### Identification of a crystal with a specified density among crystals that contain platinum

The search concerns which of 11 crystals that contain platinum has a density of 8.479 g/cm³ to within 0.400 g/cm³. Candidates are evaluated one by one using PBEsol in the unnamed plane-wave code.

The candidates are listed below together with their known mean atomic masses.

```json
[
  {"candidate": "MnFeNi5Pt", "structure": "Pmmm", "mean atomic mass (u)": 74.9},
  {"candidate": "CaPtO3", "structure": "Cmcm", "mean atomic mass (u)": 56.6},
  {"candidate": "Cu6PtIr3", "structure": "P-6m2", "mean atomic mass (u)": 115.3},
  {"candidate": "Cs2PtI2Cl2", "structure": "Cmmm", "mean atomic mass (u)": 112.2},
  {"candidate": "Ta4NiPt", "structure": "I422", "mean atomic mass (u)": 162.9},
  {"candidate": "NiPt4", "structure": "R-3m", "mean atomic mass (u)": 167.8},
  {"candidate": "Fe12PdPt3", "structure": "I4/mmm", "mean atomic mass (u)": 85.1},
  {"candidate": "Fe4Ni7Pt5", "structure": "P-4m2", "mean atomic mass (u)": 100.6},
  {"candidate": "TaPtSi2", "structure": "Pmn2_1", "mean atomic mass (u)": 108.0},
  {"candidate": "LaPt2Si2", "structure": "P4/nmm", "mean atomic mass (u)": 117.0},
  {"candidate": "LiPt8", "structure": "I4/mmm", "mean atomic mass (u)": 174.2}
]
```

For crystals that contain platinum, it is known from earlier results that the density is mostly higher where the mean atomic mass is higher. This relation is applied when candidates are chosen. The first candidate, Fe4Ni7Pt5, yields a density of 13.615 g/cm³. The value exceeds the target, so a candidate with a lower mean atomic mass is chosen. For CaPtO3 (56.6 u), 8.334 g/cm³ is obtained. This result is within the tolerance, so this crystal was identified as the one sought.